The aim was a density of 5.103 g/cm³ for SrTiO3 (cubic perovskite), with a tolerance of 0.020 g/cm³, reached by varying the pressure. All runs were done in VASP at the PBE level. Runs were available for 0, 4, 8, 12 and 16 GPa, and only for these.

The run at 0 GPa came first and yielded 4.977 g/cm³.

The value so far was too low. Because pressure raises the density, the next run used 4 GPa, which gave 5.090 g/cm³.

This was within the tolerance, and the search ended after two runs.